Pressure as a handle on the density of Ir (fcc)

The question is at which pressure the density of Ir (fcc) reaches 23.3 g/cm³, within 0.1 g/cm³. I answered it with PET-OMAD-S calculations in UPET. Keep in mind that runs are only possible at 0, 5, 10 and 20 GPa, so the answer has to be one of those settings.

The first setting tried is 0 GPa, which gives 22.7 g/cm³. The value so far is too low. Since pressure raises the density, the next setting to try is 5 GPa, which gave 23.0 g/cm³. Drawing a straight line through the last two results puts the target at roughly 10.0 GPa. The closest available setting, 10 GPa, gives 23.3 g/cm³. So the answer is 10 GPa, where the value comes out at 23.3 g/cm³ (23.3 g/cm³ wanted), after three runs.